The mean nearest-neighbour distance of GaInN2 (Pmn2_1) is to be brought to 1.9956 Å (tolerance 0.0020 Å) by varying the biaxial strain in the (001) plane. Each run uses PBE in VASP. Settings that can be run are limited to -2, -1, 0, +1 and +2 %.

The first calculation, at 0 %, yields 2.0135 Å. The value is too high. Stretching a crystal usually moves its atoms apart, so the search moves to -2 %, which gives 1.9943 Å. That meets the target 1.9956 Å within tolerance. Search stopped after two runs.